There are 15 lanthanum-doped crystals to choose from. We want a change in volume per atom of −2.002 %, with a tolerance of 0.300 %. UPET 0.3.1 computes one candidate at a time with PET-MAD-S 1.6.

Each candidate's distance to the site's neighbours was calculated before. The values are listed here.

```
candidate   crystal structure                      defect  mean distance to neighbours (Å)
YAuO2                P6_3/mmc  La-doped, cell of 32 atoms                            2.402
YB2                    P6/mmm  La-doped, cell of 24 atoms                            2.805
BaSrZrGeO6              F-43m  La-doped, cell of 40 atoms                            2.755
ThPdSn           half-Heusler  La-doped, cell of 24 atoms                            2.987
SrGaGeH                  P3m1  La-doped, cell of 36 atoms                            2.403
HfB2                   P6/mmm  La-doped, cell of 54 atoms                            2.600
BaZn2                    Imma  La-doped, cell of 24 atoms                            3.653
BaSrIn2O5                  Cc  La-doped, cell of 36 atoms                            2.646
Ba3SrS4                 Pm-3m  La-doped, cell of 32 atoms                            2.988
RbCu4S3                P4/mmm  La-doped, cell of 32 atoms                            3.537
Y                         fcc  La-doped, cell of 27 atoms                            3.640
CaLi2             cubic Laves  La-doped, cell of 24 atoms                            3.661
Ba3P4                    Fdd2  La-doped, cell of 28 atoms                            3.161
MgZnO2                     Cm  La-doped, cell of 24 atoms                            2.268
Sr2TiNbO6                I4/m  La-doped, cell of 30 atoms                            2.787
```

The choice rests on earlier results for lanthanum-doped crystals. There, a larger distance to the site's neighbours mostly comes with a smaller change in volume per atom. La-doped MgZnO2 is calculated first. Its change in volume per atom is 5.909 %. The value is too high. We choose La-doped Ba3P4, whose distance to the site's neighbours is larger, at 3.161 Å. It returns −1.968 %. That is the crystal we wanted. The search took two runs.